Finding the share of P replaced by N at which In2AsP (R3m) reaches a target volume per atom

Goal: find the share of P replaced by N that gives In2AsP (R3m) a volume per atom of 24.044 Å³, to within 0.300 Å³. Method: PBEsol in the unnamed code. Runs are possible only at 0, 25, 50, 75 and 100 %.

First run: 25 %. Result: 25.291 Å³. That is above the target. A single run cannot tell the direction, so we also try 75 %. It gives 22.571 Å³. Draw a straight line through the last two points. It hits the target near 48 %. The next run is at 50 % and gives 23.894 Å³. This meets the target of 24.044 Å³. The search took three runs.